## Adjusting share of Ti replaced by Nb to set the Debye temperature of TiC (rock salt)

The aim is to find the share of Ti replaced by Nb at which the Debye temperature of TiC (rock salt) equals 897.6 K to within 9.0 K. Calculations were performed with PBEsol in VASP. The computed settings are restricted to 0, 25, 50 and 100 %.

Starting at 50 %, the calculation gives 854.4 K.

This is below the target. A single run does not show which direction to take, so a second run was made at 25 %, giving 897.5 K. This value lies within the tolerance of the target, and the search stops here.